Out of 13 crystals of three elements, which one comes to a Debye temperature of 234.5 K, within 10.0 K? We check the candidates one after another with CHGNet 0.3.0 in the chgnet package. Previous calculations provide a starting point: the mean nearest-neighbour distance of each candidate, shown here.

```
candidate  structure  mean nearest-neighbour distance (Å)
MgRh2O4       spinel                                 2.05
CdAl2O4       spinel                                 1.98
Mn3Co2O5        R-3m                                 2.19
WMoO6         P4/mmm                                 1.92
ZnTeO4          P2/c                                 1.95
ZnCd3S4        P-43m                                 2.46
Mg2Cd3Se5      I-4m2                                 2.65
Zn2CdO3       Cmc2_1                                 2.04
Mg2Cd3Te5      I-4m2                                 2.84
La2CoO4       I4/mmm                                 2.23
Ga2MoO6     P4_2/mnm                                 1.96
Sr3BiAs        Pm-3m                                 3.15
ZrSO           P2_13                                 2.27
```

Previous results give us a rule of thumb for crystals of three elements. When their mean nearest-neighbour distance is larger, their Debye temperature is mostly lower, and this guides the choice. The search begins with Ga2MoO6, giving 507.5 K. The value lies above the target. A crystal with a larger mean nearest-neighbour distance should help, so Mg2Cd3Se5 (2.65 Å) is next, giving 139.7 K. The last two results, joined by a straight line, reach the target at a mean nearest-neighbour distance of about 2.47 Å. Among the remaining crystals, ZnCd3S4 is nearest with 2.46 Å, giving 180.7 K. That is too low, so the next pick has a smaller mean nearest-neighbour distance: ZrSO, at 2.27 Å. It gives 232.7 K. This crystal fits the target of 234.5 K, and the search ends here.